# Candidates from crystals of space group Amm2 for a given mean nearest-neighbour distance

Using VASP with PBEsol, candidates among 9 crystals of space group Amm2 are calculated one by one until one has a mean nearest-neighbour distance of 2.7059 Å, within 0.0200 Å.

For each candidate the table gives the mean atomic mass, which is known beforehand.

```
candidate   mean atomic mass (u)
ScVPt2                       122
Mo6BC3                        62
Ag2IBr                       106
RhMo7                         97
Fe3CoNi4B4                    42
Fe3Co2Ni7                     58
Zn4TeSeS2                     67
SrCaTa2O6                     59
NaHf2FeO6                     53
```

Among crystals of space group Amm2, a higher mean atomic mass mostly goes with a larger mean nearest-neighbour distance, according to earlier results. The choice follows this.

1. First candidate: Ag2IBr, with a mean nearest-neighbour distance of 2.7777 Å.
2. To bring the value down, Zn4TeSeS2 is chosen (mean atomic mass 67 u, lower). Result: 2.3870 Å.
3. The last two results, joined by a straight line, point to a mean atomic mass of about 99 u. Taking RhMo7, at 97 u, gives 2.5984 Å.

Nothing found. The rule and the results so far put the wanted mean atomic mass between 97 u and 106 u. No candidate left untried lies in that window. Nearest was Ag2IBr, at 2.7777 Å.